This entry searches 8 crystals of space group Pmn2_1 that contain phosphorus for a lattice parameter c of 6.194 Å, within 0.020 Å. Each candidate is calculated in turn with PET-OMat-S+D3(BJ) in UPET. Known values of mean atomic mass for the candidates:

| candidate | mean atomic mass (u) |
|---|---|
| Li3PO4 | 14 |
| Al3AsP2 | 36 |
| Ga2AsP | 61 |
| Al2AsP | 40 |
| In2AsP | 84 |
| In2SbP | 96 |
| In2PBr | 85 |
| GaInP2 | 62 |

Among crystals of space group Pmn2_1 that contain phosphorus, those with a higher mean atomic mass mostly have a larger lattice parameter c. The search uses this as a guide.

The search starts with Li3PO4. The result is 4.821 Å.

Below the target. The search turns to In2PBr, whose mean atomic mass is 85 u, a higher value. Its result is 5.562 Å.

The value falls short. Moving to a higher mean atomic mass, the next candidate is In2SbP (96 u). It gives 6.189 Å.

This crystal is the one sought. The search ends.